At what strain along [111] under uniaxial stress does the transverse strain of PbTe (rock salt) come to −0.216 % (within 0.050 %)? To find out, we ran PBE calculations in VASP 6.6.1. Only a fixed set of settings is available for runs, namely -1.5, -0.75, +0.75 and +1.5 %.

Our first run is at −1.5 %, with a result of 0.512 %.
Given that a crystal that is stretched in one direction usually shrinks across it, and with the last value too high, the search moves on to −0.75 %. That run gives 0.254 %.
A linear estimate from the last two runs gives about +0.62 %. The nearest setting we can use is +0.75 %, and it gives −0.250 %.
This falls inside the tolerance, so the search is finished.